Using PBE in CP2K, we look for the biaxial strain in the (111) plane at which the mean nearest-neighbour distance of AlN (rock salt) equals 2.011 Å to within 0.003 Å. Keep in mind that calculations can be run only at -2, -1, 0, +1 and +2 %, so the answer has to be one of these settings.

A first run at 0 % yields 2.034 Å. The result so far is too high, and stretching a crystal usually moves its atoms apart. On that basis the search continues with -1 %, which returns 2.021 Å. Drawing a straight line through the last two results, we expect the target at about -1.8 %. The nearest setting we can use is -2 %, and it gives 2.009 Å. With this result inside the tolerance, the search is complete. It took three runs in total.

For reference, every run is collected in the following table in the order it was carried out.

\begin{tabular}{lr}
\hline
strain (\%) & mean nearest-neighbour distance (Å) \\
\hline
0 & 2.034 \\
-1 & 2.021 \\
-2 & 2.009 \\
\hline
\end{tabular}